### Which of the crystals of space group Imm2 that contain phosphorus has the wanted minimum direct gap

Here is how I searched 10 crystals of space group Imm2 that contain phosphorus for a minimum direct gap of 0.538 eV, within 0.050 eV. The runs used r2SCAN in VASP 6.6.1, one candidate at a time. The structures were relaxed with PBE before these calculations.

The mean atomic mass is already known for every candidate. Here it is:

```
candidate    mean atomic mass (u)
Ga4InP5                      54.9
GaIn2P3                      65.4
Ga3In2AsP4                   63.8
GaIn4As3P2                   81.6
Al2B3PN4                     17.3
Al6GaAs6P                    50.9
AlGa2AsP2                    50.5
Ga2InAsP2                    65.2
Ga2In3As2P3                  72.7
Al5SbAs3P                    51.2
```

Earlier results help here. For crystals of space group Imm2 that contain phosphorus, those with a higher mean atomic mass mostly show a smaller minimum direct gap. So the mean atomic mass guides the search.

Al2B3PN4 came first, with a result of 1.388 eV. The value was too high, so the next candidate needed a higher mean atomic mass. AlGa2AsP2 has 50.5 u. Its result was 1.996 eV. That didn't follow the rule. The result for AlGa2AsP2 moved away from the target, so more than mean atomic mass matters here. I kept going. To bring the value down, the search moved to a higher mean atomic mass: GaIn4As3P2, with 81.6 u, gave 0.271 eV. The last two results, on a straight line, call for a mean atomic mass near 76.8 u. Among the remaining crystals, Ga2In3As2P3 is closest with 72.7 u. Its result was 0.568 eV. That matches 0.538 eV within the tolerance. This is the one. It took four runs.